Which of 9 crystals that contain copper has a degree of spin polarisation near the Fermi level of 22.4 %, within 3.0 %? The degree of spin polarisation near the Fermi level is calculated with PBE in VASP 6.6.1, one candidate at a time.

From earlier calculations, the candidates have the following mean nearest-neighbour distances:

| candidate | structure | mean nearest-neighbour distance (Å) |
|---|---|---|
| VCuS2 | P-3m1 | 2.4654 |
| Co3CuTe4 | P2/m | 2.6109 |
| Li4MnCuO4 | P2/m | 1.9434 |
| La2CuRuSb4 | P-4m2 | 2.9520 |
| FeCu2GeS4 | I-42m | 2.2982 |
| Co2Cu | I4/mcm | 2.2504 |
| CoNi2Cu | Cmmm | 2.4985 |
| Co3Cu | R-3m | 2.4725 |
| Ti2Al2Cu3Ag | Pm | 2.5529 |

Among crystals that contain copper, a larger mean nearest-neighbour distance mostly goes with a lower degree of spin polarisation near the Fermi level, as earlier results show. The search uses this to pick candidates.

1. The calculation for VCuS2, the first candidate, gives 92.4 %.
2. The result is too high. With a larger mean nearest-neighbour distance of 2.9520 Å, La2CuRuSb4 is next and gives 1.4 %.
3. The result is too low. With a smaller mean nearest-neighbour distance of 2.6109 Å, Co3CuTe4 is next and gives 24.2 %.

This is the crystal sought. It was found after three runs.